The question considered here is which share of Sb replaced by Bi gives VFeSb (half-Heusler) a mean nearest-neighbour distance of 2.4934 Å, to within 0.0020 Å. It is answered with r2SCAN calculations carried out in the unnamed code. The set of settings at which calculations were possible is limited to 0, 25, 50, 75 and 100 %.

The first calculation, at 75 %, gives 2.5239 Å.

As the value is too high and the direction of change is not yet known, a further calculation is performed at 25 %. It gives 2.4947 Å. This value meets the target of 2.4934 Å within the tolerance, so no further runs are required.